Biaxial strain in the (0001) plane needed to reach a target volume per atom in Si5Ge (P3m1)

Using PBE in GPAW 26.7.0, we determine at which biaxial strain in the (0001) plane the volume per atom of Si5Ge (P3m1) comes to 20.66 Å³, within 0.07 Å³. The data set covers the settings -2, -1, 0, +1 and +2 % and no others.

At 0 %, the starting point, the result is 21.01 Å³. The value so far is too high. Since stretching a crystal usually gives it more volume, the next setting to try is -2 %, which gives 20.31 Å³. From the last two runs, a linear estimate places the target at roughly -1.0 %. The next run is at -1 %, the closest available setting, and yields 20.66 Å³. This is within the tolerance, so the search ends here.